The task is to find the biaxial strain in the (001) plane at which the volume per atom of Li4Mg (C2/m) reaches 22.1 Å³, within 0.1 Å³. Each run is an MEAM calculation in LAMMPS 22 Jul 2025. Only the settings -1.5, 0, +1.5 and +3 % are supported for runs.

The search starts at −1.5 %, where the result is 20.8 Å³. The result is too low, and because stretching a crystal usually gives it more volume, the search moves to 0 %. This run gives 21.3 Å³.

Drawing a straight line through the last two results puts the target near +2.4 %. The next run uses +3 % and gives 22.1 Å³. The result matches the target 22.1 Å³ within the tolerance, so no further runs are needed.